Searching among crystals that contain tantalum for a set value of formation energy

We look for a crystal among 12 crystals that contain tantalum whose formation energy is -0.8381 eV/atom, to within 0.0300 eV/atom. Each candidate is calculated in turn, using PBE+D3(BJ) in GPAW 26.7.0.

Each candidate's mean atomic mass is already known. The table below shows these values.

\begin{tabular}{lrr}
\hline
candidate & structure & mean atomic mass (u) \\
\hline
TaVSe4 & P-6m2 & 91 \\
Ta3VTe8 & P3m1 & 135 \\
TaBiS4 & P-6m2 & 86 \\
TaAsF & P3m1 & 92 \\
TaSe2 & P6\_3/mmc & 113 \\
Ti2TaSe2S4 & P-3m1 & 63 \\
Ta4Se7S & Cm & 109 \\
TaSnTe2S2 & P-6m2 & 103 \\
TaWTe2S2 & Pm & 114 \\
Ta2W2Se7S & P3m1 & 110 \\
YTaIBr7 & P1 & 96 \\
Ta3NbS8 & Pmm2 & 74 \\
\hline
\end{tabular}

Within crystals that contain tantalum, the mean atomic masses and formation energies from earlier results mostly rise together. A higher mean atomic mass thus points to a higher formation energy. This guides which candidate is tried next.

First, Ta3NbS8 is calculated. The result is -1.1932 eV/atom. The result falls short of the target. So we choose TaAsF, whose mean atomic mass is higher at 92 u. Its result is -1.0101 eV/atom. A straight line through the last two results puts the target at a mean atomic mass of about 109 u. Of the crystals left, Ta4Se7S comes nearest with 109 u, and it gives -0.8571 eV/atom. This matches the target of -0.8381 eV/atom within the tolerance. It is the crystal that was sought.